Calculations with r2SCAN in the unnamed plane-wave code are made for one candidate after another, to find which of 10 crystals that contain calcium has a degree of spin polarisation near the Fermi level of 61.9 % within 3.0 %.

Values of mean nearest-neighbour distance from prior calculations are available for all candidates:

```
candidate,mean nearest-neighbour distance (Å)
CaCo2O6 (P-31m),1.88
Ca2LiRuO6 (I4/m),1.99
NaCa2OsO6 (Fm-3m),2.07
Sr2CaRuO6 (I4/m),2.08
CaNiF3 (cubic perovskite),2.20
CaMnPF (P4/nmm),2.36
KCa2OsO6 (Fm-3m),2.13
CaNdMg4 (F-43m),3.27
CaCoNiGe2 (I-4m2),2.50
CaLaRu2O6 (Fm-3m),2.13
```

Within crystals that contain calcium, earlier data show that crystals with a larger mean nearest-neighbour distance mostly have a lower degree of spin polarisation near the Fermi level. This is used to direct the search.

First, CaCo2O6 is calculated, giving 100.0 %. Since the result is too high, CaMnPF is chosen next for its larger mean nearest-neighbour distance of 2.36 Å. The result is 20.7 %. Since the result is too low, Ca2LiRuO6 is chosen next for its smaller mean nearest-neighbour distance of 1.99 Å. The result is 98.5 %. The value lies above the target. The next candidate has a larger mean nearest-neighbour distance: KCa2OsO6, at 2.13 Å, which gives 91.0 %. As the value is above the target, CaNiF3 is tried next, having a larger mean nearest-neighbour distance (2.20 Å). It yields 69.8 %. The search ends here without a match. On the results so far and the rule guiding the search, the sought crystal should have a mean nearest-neighbour distance between 2.20 Å and 2.36 Å, but none of the untried candidates falls in that range. The nearest result was that of CaNiF3, at 69.8 %.